Calculations with r2SCAN+rVV10 in VASP 6.6.1 are used to find which of 9 sheets that contain chlorine has an electron affinity of 4.99 eV to within 0.04 eV, treating one candidate at a time.

For each candidate, the band gap has already been calculated. The values are as follows.

```json
[
  {"candidate": "CoCl2", "form": "3 layers", "band gap (eV)": 1.49},
  {"candidate": "Bi2BrClO2", "form": "single layer", "band gap (eV)": 2.96},
  {"candidate": "Mg3ICl5", "form": "single layer", "band gap (eV)": 5.82},
  {"candidate": "CrCl3", "form": "single layer", "band gap (eV)": 2.53},
  {"candidate": "CrClO", "form": "2 layers", "band gap (eV)": 1.50},
  {"candidate": "GaTeCl", "form": "single layer", "band gap (eV)": 2.69},
  {"candidate": "ZrNCl", "form": "2 layers", "band gap (eV)": 2.12},
  {"candidate": "ScTeCl", "form": "single layer", "band gap (eV)": 2.29},
  {"candidate": "Sc2CCl2", "form": "2 layers", "band gap (eV)": 1.14}
]
```

Earlier results show a trend for sheets that contain chlorine: those with a larger band gap mostly have a smaller electron affinity. Candidates are chosen with this in mind. The first candidate is Bi2BrClO2, with a calculated electron affinity of 4.63 eV. The result lies below the target. Moving to a smaller band gap, the next candidate is CrCl3 (2.53 eV), which gives 4.89 eV. A linear estimate through the last two points indicates a band gap of about 2.36 eV for the target. The remaining candidate nearest to this is ScTeCl, at 2.29 eV, which gives 4.97 eV. With this result inside the tolerance, the search identifies this crystal as the one sought.